The aim is to find which of 9 crystals of space group P2/m has a maximum atomic spin moment of 0.5 μB, within 0.1 μB. The maximum atomic spin moment is calculated for one candidate at a time, with LDA in VASP. For each candidate, the mean nearest-neighbour distance is available from earlier calculations. The table that follows gives these values.

| candidate | mean nearest-neighbour distance (Å) |
|---|---|
| FeCo2Ni3 | 2.40 |
| FeCoNiPt | 2.52 |
| HfTaV2S8 | 2.34 |
| Mg4CdNiO6 | 2.08 |
| TiFe5Co6 | 2.39 |
| Mg4CdCuO6 | 2.04 |
| Fe3Ni2Au3 | 2.52 |
| FeNiPtIr | 2.58 |
| Fe3Ni5 | 2.43 |

Earlier results for crystals of space group P2/m show that those with a larger mean nearest-neighbour distance mostly have a larger maximum atomic spin moment. This guides the choice of candidates. The first calculation is for FeCoNiPt. It yields a maximum atomic spin moment of 2.7 μB. Since the result lies above the target, a crystal with a smaller mean nearest-neighbour distance is taken next: Mg4CdCuO6, at 2.04 Å, which gives 0.6 μB. With this result, the target of 0.5 μB is met within the tolerance. The crystal sought has thus been found.